For Ni2AuSn (Cmcm), the transverse strain depends on the strain along [100] under uniaxial stress. Runs with PBEsol in VASP find the strain along [100] under uniaxial stress that gives 1.17 %, within 0.10 %. The choice of setting is limited to -2.4, -1.2, +1.2 and +2.4 %.

The first run, at +1.2 %, gives -0.53 %.

The value so far is too low. Since a crystal that is stretched in one direction usually shrinks across it, the next setting is -1.2 %. It gives 0.55 %.

From the last two runs, a straight line puts the target at about -2.6 %. At -2.4 %, the closest setting, the run gives 1.15 %.

The result is close enough to the target. No further run is needed.